Target: a formation energy of -2.5971 eV/atom, within 0.0900 eV/atom, among 12 crystals of three elements. Each candidate is calculated in turn with revPBE+D3 in SIESTA. Listed below is the mean atomic mass of each candidate, known in advance.

| candidate | structure | mean atomic mass (u) |
|---|---|---|
| ZnSiO3 | R32 | 28.29 |
| Cd2AsI | P3m1 | 106.66 |
| In4GeO8 | C2/m | 50.76 |
| Al3GaO6 | Cm | 24.67 |
| Ga4SbP3 | P-43m | 61.70 |
| Cd3SeS2 | Imm2 | 80.05 |
| Al2SbAs | Cm | 62.66 |
| MgHgI4 | P2_1/m | 122.08 |
| Ga4AsP3 | P-43m | 55.84 |
| MgSiO3 | R32 | 20.08 |
| GaIn3Sb4 | P-43m | 112.65 |
| MgCdI4 | P2_1/m | 107.39 |

For crystals of three elements, earlier results link a higher mean atomic mass to a higher formation energy in most cases. The choice of candidates follows that trend. The first candidate is ZnSiO3, and its formation energy comes out as -2.0777 eV/atom. The value is above target. A lower mean atomic mass should help, so MgSiO3 (mean atomic mass 20.08 u) was run next and gives -2.6266 eV/atom. Since this crystal fits, the search stops after two runs.